For LuBi2ClO4 (P4/mmm), the task is to tune the biaxial strain in the (001) plane until the band gap is 1.369 eV to within 0.006 eV. The calculations were done with PBE in Elk. The calculations can only be done at -1.5, -1, -0.5 and 0 %. Any answer has to come from that set.

Starting at 0 %, the result is 1.289 eV.

Since the first run used an extreme setting and its value was too low, the search can only move one way from there. The next run, with -0.5 %, gave 1.327 eV.

Going by a straight line through the previous two points, the target should be near -1.05 %. At -1 %, the nearest setting on offer, the result is 1.368 eV.

Good enough, as it's inside the tolerance, and the search ends there.

Here are all the runs described above, in the order I ran them:

| strain (%) | band gap (eV) |
|---|---|
| 0 | 1.289 |
| -0.5 | 1.327 |
| -1 | 1.368 |